### Tuning the lattice parameter b of SiGeC (Ima2) by pressure

The question here is which pressure gives SiGeC (Ima2) a lattice parameter b of 5.160 Å, within 0.020 Å, and we settled it with PBEsol calculations in VASP. Calculations are available only at 0, 3, 6 and 9 GPa, so the answer is limited to these settings.

The search began at 0 GPa, where the value is 5.282 Å.

It is known that pressure usually shortens the lattice parameters. As the value so far is too high, the search turned to 3 GPa, where the result was 5.167 Å.

The target, 5.160 Å, is thus reached within the tolerance after two runs, and the search ends.